I wanted to find the pressure at which GaP (wurtzite) has a volume per atom of 19.37 Å³ (tolerance 0.02 Å³), so I ran the unnamed code with PBEsol+D4 at several settings. Runs are possible only at 0, 0.5, 1, 1.5 and 2 GPa.

Starting at 0 GPa, I got a value of 19.68 Å³.
The last result was too high, and since pressure lowers the volume per atom, 0.5 GPa was the sensible next setting. That run gave 19.57 Å³.
A straight line through the last two runs reaches the target at about 1.41 GPa. The nearest setting I could use was 1.5 GPa, and it gave 19.36 Å³.
This meets the target of 19.37 Å³ within the tolerance, and I ended the search after three runs.

Listed in the order I made them, these are all the runs mentioned above.

| pressure (GPa) | volume per atom (Å³) |
|---|---|
| 0 | 19.68 |
| 0.5 | 19.57 |
| 1.5 | 19.36 |